The aim is to find, among 14 crystals of space group P4/mmm that contain oxygen, one with an elastic constant C44 of 51.4 GPa, within 3.0 GPa. Candidates are calculated one by one with LDA in VASP 6.6.1.

From earlier calculations, the formation energy values are as follows.

```
candidate   formation energy (eV/atom)
BaCaHf2O6                        -3.72
BaCaSn2O6                        -2.54
NaInO                            -1.13
Sr2ZrPbO6                        -2.83
Ba2ZrPbO6                        -2.89
Ba3ZrHf2O9                       -3.79
Ba2TaAlO6                        -3.38
BaHf2PbO6                        -3.34
NbAlPb2O6                        -2.53
Ba2ScTaO6                        -3.54
Ca2ZrPbO6                        -2.67
InAgO                            -0.37
NaTaSO2                          -2.30
TaAlPb2O6                        -2.58
```

In earlier results for crystals of space group P4/mmm that contain oxygen, the elastic constant C44 is mostly lower when the formation energy is higher. This is used to choose the next candidate.

The first candidate is NaInO, with a calculated elastic constant C44 of 40.9 GPa.

This is too low, so the next candidate has a lower formation energy: NaTaSO2, with -2.30 eV/atom. It gives 49.4 GPa.

It matches the target of 51.4 GPa. Search complete after two runs.